# Finding a target maximum zone-centre phonon frequency without LO shift among crystals that contain aluminium

We search 13 crystals that contain aluminium for a maximum zone-centre phonon frequency without LO shift of 458.0 cm⁻¹, within 20.0 cm⁻¹, running LDA in VASP on a single candidate at each step.

The table below collects the mean nearest-neighbour distance of the candidates from earlier calculations.

```
candidate              mean nearest-neighbour distance (Å)
AlGaPN (P3m1)                                       2.0457
TaAlPb2O6 (P4/mmm)                                  2.0654
Al2SbP3 (P3m1)                                      2.3927
RbZn2Al2 (I4/mmm)                                   2.7700
AlGa3SbP3 (Pmm2)                                    2.3895
Al2CdTe4 (I-4)                                      2.6440
Al2InSb3 (I-4m2)                                    2.6812
YAl3O6 (R3)                                         1.8921
YScAlN3 (Imm2)                                      2.1383
AlCuRh (half-Heusler)                               2.4139
SrAl2Ag2 (I4/mmm)                                   2.7502
ZrTaAl2 (P4/mmm)                                    2.8525
Al2CoIr (Heusler)                                   2.5132
```

For crystals that contain aluminium, earlier results indicate that the mean nearest-neighbour distance and the maximum zone-centre phonon frequency without LO shift mostly move in opposite directions. The search therefore picks candidates by their mean nearest-neighbour distance.

First, we calculate AlCuRh and obtain 291.7 cm⁻¹. The result lies below the target. We move to a smaller mean nearest-neighbour distance and take YScAlN3 (2.1383 Å), which yields 617.2 cm⁻¹. The result lies above the target. We move to a larger mean nearest-neighbour distance and take Al2SbP3 (2.3927 Å), which yields 455.2 cm⁻¹. This meets the target of 458.0 cm⁻¹, and the search stops after three runs.